### ZnS (zinc blende): thickness of a film with (110) faces needed for a given mean nearest-neighbour distance

Target: mean nearest-neighbour distance of 2.277 Å for ZnS (zinc blende), within 0.001 Å. Setting to vary: thickness of a film with (110) faces. Calculations with PBEsol in GPAW. The available settings are 5.7, 9.5, 13.3 and 17.1 Å. Nothing in between can be run.

First run at 5.7 Å: 2.268 Å. The value from the first run was too low. That run was already at an end of the available settings. So the search moves to the one side left. Next is 13.3 Å, with 2.287 Å. Between 5.7 Å and 13.3 Å, then. Ran 9.5 Å. Result: 2.278 Å. Close enough to 2.277 Å. Search done after three runs.